Picking out one of the crystals of space group P4/mmm by its maximum zone-centre phonon frequency without LO shift

Among 12 crystals of space group P4/mmm, I'm looking for one whose maximum zone-centre phonon frequency without LO shift comes to 149.82 cm⁻¹, within 20.00 cm⁻¹. Method: PBEsol in the unnamed plane-wave code, one candidate per run. The table lists the volume per atom of each candidate, known from previous calculations.

```
candidate,volume per atom (Å³)
ZnNi,11.5
FeCoPt2,13.2
Ti3Cu2W,14.6
ZrMoN2,10.8
Y2Sc5InN8,12.2
InCuSn2,22.2
Ta3Nb,17.6
Al7Cd,17.0
Ti2CoCu,13.3
ZnAgPt2,14.9
Ti6ZnAlC2,14.1
ZrHfAsC,16.1
```

The choice leans on earlier results for crystals of space group P4/mmm, where a larger volume per atom has mostly meant a lower maximum zone-centre phonon frequency without LO shift.

Starting with FeCoPt2, the calculated maximum zone-centre phonon frequency without LO shift is 228.01 cm⁻¹. That's too high, so next is a crystal with a larger volume per atom: Ti3Cu2W, at 14.6 Å³. It gives 271.65 cm⁻¹. With Ti3Cu2W, the result moved off target despite its volume per atom. The search goes on. With the result too high, the search moves to Al7Cd, whose volume per atom of 17.0 Å³ is larger, and obtains 303.67 cm⁻¹. Against the rule of thumb, Al7Cd moved away from the target. Volume per atom is a guide, not the whole story. Since the value is too high, I pick Ta3Nb, whose volume per atom is larger at 17.6 Å³. Result: 194.64 cm⁻¹. That's too high, so next is a crystal with a larger volume per atom: InCuSn2, at 22.2 Å³. It gives 135.92 cm⁻¹. This crystal fits the target of 149.82 cm⁻¹. The search ends here.